14 sheets that contain rhenium are candidates. Target energy above the bulk: 0.57 J/m², within 0.01 J/m². Each is calculated in turn with PBE+D3(BJ) in GPAW 26.7.0.

The mean nearest-neighbour distance of each candidate is known from earlier calculations.

| candidate | form | mean nearest-neighbour distance (Å) |
|---|---|---|
| ReMo3Te3S5 | 2 layers | 2.471 |
| ReW2S6 | 2 layers | 2.402 |
| ReWS4 | single layer | 2.393 |
| NbReWS6 | single layer | 2.403 |
| ReSeS | 4 layers | 2.437 |
| ReWMo2S8 | 2 layers | 2.391 |
| TaReS4 | 2 layers | 2.402 |
| ReMoSe4 | single layer | 2.515 |
| ReMoS4 | 2 layers | 2.386 |
| Re3S4Cl | 2 layers | 2.377 |
| ReTeS | 2 layers | 2.502 |
| MnReS4 | single layer | 2.286 |
| Li2ReCl6 | 2 layers | 2.403 |
| VReTeS3 | 2 layers | 2.405 |

For sheets that contain rhenium, earlier results link a larger mean nearest-neighbour distance mostly to a higher energy above the bulk, which guides the next choice.

The first candidate, VReTeS3, gives 0.68 J/m².

The result is too high, so Re3S4Cl follows, its mean nearest-neighbour distance smaller at 2.377 Å. Result 0.40 J/m².

By a straight line through the last two points, the target lies near 2.394 Å in mean nearest-neighbour distance. ReWS4 (2.393 Å) is nearest and gives 0.57 J/m².

It is within tolerance, so this is the crystal sought.